### Finding a crystal with the right effective hole mass among single layers

Which of these 10 single layers has an effective hole mass of 2.14 mₑ, give or take 0.04 mₑ? We go through them one by one, computing the effective hole mass with PBE in CP2K 2026.2.

To start with, this is the band gap of each candidate from earlier calculations:

| candidate | band gap (eV) |
|---|---|
| InBi2SbSe6 | 0.74 |
| GaSb3Te4Se2 | 0.58 |
| ZrTiPt2S8 | 0.66 |
| InBi2SbS6 | 1.04 |
| Bi4Sb2S9 | 0.74 |
| InBi2SbTe6 | 0.38 |
| TiO2 | 3.44 |
| ScBCO | 0.43 |
| La2Bi2Se3SO2 | 0.78 |
| TiPt2Se4S2 | 0.60 |

Among earlier results for single layers, those with a larger band gap mostly have a larger effective hole mass, so that is what guides the choice here. Beginning with InBi2SbSe6, we get an effective hole mass of 0.73 mₑ. Since that is too low, InBi2SbS6, with a larger band gap of 1.04 eV, is next. Result: 0.92 mₑ. The value is too low. The next choice is therefore TiO2, which has a larger band gap of 3.44 eV, and its result is 2.13 mₑ. So the search stops here, since this crystal is the one we were after, found after three runs.